Finding the biaxial strain in the (001) plane that gives Al2Cu (I4/mcm) the wanted density

This entry tracks the search for the biaxial strain in the (001) plane that brings the density of Al2Cu (I4/mcm) to 4.398 g/cm³, within 0.008 g/cm³, using PBEsol calculations in the unnamed plane-wave code. We only have calculations at 0, +0.8, +1.6 and +2.4 %, so those are the settings to choose from.

The first run, at 0 %, gives 4.502 g/cm³.

The value so far is too high. Since stretching a crystal usually lowers its density, the next setting to try is +0.8 %, which gives 4.450 g/cm³.

A straight line through the last two runs reaches the target at about +1.60 %. The nearest available setting is +1.6 %, which gives 4.395 g/cm³.

It is within the tolerance, so the search is done after three runs.